The question addressed here is at which biaxial strain in the (111) plane the mean nearest-neighbour distance of AlAs (zinc blende) reaches 2.4730 Å, within 0.0010 Å, and calculations with MACE at the MACE-MPA-0 level are used to answer it. Because runs can be performed only at -1, -0.5, 0, +0.5 and +1 %, the discussion that follows is confined to these settings.

The search begins at 0 %, where the result is 2.4762 Å. The result so far was too high, and since stretching a crystal usually moves its atoms apart, the next run used -0.5 %, which gave 2.4693 Å. The search ended without a suitable setting. The target of 2.4730 Å lies between the results for -0.5 % and 0 %, which are neighbours among the available settings, but neither falls within the tolerance. The closer of the two is 0 %, with 2.4762 Å, and a straight line between the two results reaches the target at about -0.23 %.